Objective: find the biaxial strain in the (001) plane at which the band gap of HfO2 (P2_1/c) reaches 3.98 eV within 0.01 eV. Each run is a PBEsol calculation in VASP 6.6.1. Runs are available only at the following settings: -3, -1.5, 0, +1.5 and +3 %.

First run: setting 0 %, result 3.94 eV. The value is too low, and the direction of change is not yet known. A second run at +1.5 % gives 3.90 eV. Assuming a linear dependence between the last two runs gives -1.5 %. The closest setting available, -1.5 %, yields 3.98 eV. The search is terminated: the tolerance is satisfied after three runs.